**Search over biaxial strain in the (001) plane for a target mean nearest-neighbour distance in Al2GaInN4 (Cm)**

This section follows a search for the biaxial strain in the (001) plane that brings the mean nearest-neighbour distance of Al2GaInN4 (Cm) to 1.9568 Å, with a tolerance of 0.0020 Å, based on SevenNet-0 runs in SevenNet. Runs are available at -2, -1, 0, +1 and +2 % and at no other settings, which means the setting in question can only be one of these.

At 0 %, the first value obtained is 1.9502 Å.
It is known that stretching a crystal usually moves its atoms apart. With the current value too low, this pointed the search toward +2 %, and the run there gave 1.9632 Å.
A straight line through the last two runs reaches the target at about +1.0 %, so the nearest available setting, +1 %, is taken next and gives 1.9581 Å.
Since the value is within the tolerance, the search ends at this run, having used three runs in total.